### Identifying a crystal with a given band gap among crystals that contain aluminium

Among 12 crystals that contain aluminium, we look for a band gap of 1.469 eV, allowing a tolerance of 0.100 eV. The band gap is computed with PBE+D3(BJ) in PySCF 2.15.1, one candidate at a time. Relaxation of the crystal structures had been carried out earlier, with PBEsol.

The mean atomic mass of each candidate is already known and is listed below.

| candidate | structure | mean atomic mass (u) |
|---|---|---|
| AlN | wurtzite | 20 |
| GaAlP2 | P-4m2 | 40 |
| GaAlN2 | P4/mmm | 31 |
| Al2BP3 | C222_1 | 26 |
| AlSb | zinc blende | 74 |
| Ga3AlN4 | Pm-3m | 37 |
| Al2SbAs | P-4m2 | 63 |
| AlN | rock salt | 20 |
| AlP | zinc blende | 29 |
| LaAlTe3 | I-4m2 | 110 |
| Al4SbAs3 | P-43m | 57 |
| GaAl3As4 | P-4m2 | 56 |

For crystals that contain aluminium, earlier results indicate that the band gap is mostly smaller when the mean atomic mass is higher. The search makes use of this. For LaAlTe3, the first candidate, the band gap comes out as 0.000 eV. This is too low, so a crystal with a lower mean atomic mass comes next: AlSb, whose mean atomic mass is 74 u. It gives 1.229 eV. The last two results define a straight line that reaches the target at a mean atomic mass of about 67 u. The nearest candidate still available is Al2SbAs, with 63 u, and its result is 0.811 eV. The calculation for Al2SbAs does not follow the rule of thumb, since the result moves away from the target. Other factors besides the mean atomic mass matter, so we continue. Since the result is too low, the next candidate should have a lower mean atomic mass. We choose GaAl3As4, with 56 u, and obtain 1.488 eV. This crystal matches the target of 1.469 eV within the tolerance and is the one that was looked for.